# Finding the strain along [0001] under uniaxial stress that gives CoNiSi4 (R-3m) the wanted volume per atom

At which strain along [0001] under uniaxial stress does the volume per atom of CoNiSi4 (R-3m) come to 13.09 Å³, within 0.02 Å³? Calculations with PW91 in SIESTA 5.4.2 answer this. Runs are possible at -1.5, 0, +1.5 and +3 % and at no other setting.

At 0 %, the first calculation gives 13.20 Å³. The value so far is too high. Since stretching a crystal usually gives it more volume, the next run moves to -1.5 %, which gives 13.09 Å³. That is within the accepted range of the target, so the search finishes here.